The question is this. At which pressure does the lattice parameter a of NiWSi (Amm2) reach 7.5423 Å, within 0.0050 Å? We answer it with calculations using PET-OMAD-S in UPET. Only a fixed set of settings can be run: 0, 3, 6 and 12 GPa.

The search begins at 3 GPa, and this run gives 7.5194 Å.

Here the result is too low. Since pressure usually shortens the lattice parameters, we can tell where to look rather than guess. The next run uses 0 GPa, and it yields 7.5450 Å.

That value is near enough to the target, so we stop after two runs.